**Dependence of the density of KLaO2 (P6_3/mmc) on pressure**

At what pressure does the density of KLaO2 (P6_3/mmc) equal 4.098 g/cm³ to within 0.004 g/cm³? This is determined by PBEsol calculations in VASP. Only the settings 0, 0.5, 1 and 1.5 GPa can be computed.

A first calculation at 0 GPa returns 4.014 g/cm³. The setting 0.5 GPa is chosen next, since the value so far is too low and pressure raises the density. The calculation at 0.5 GPa gives 4.043 g/cm³. Assuming a straight line through the last two results, the target lies near 1.45 GPa. The run is made at the closest available setting, 1.5 GPa, and gives 4.098 g/cm³. With this result the target of 4.098 g/cm³ is reached within the tolerance, and the search stops.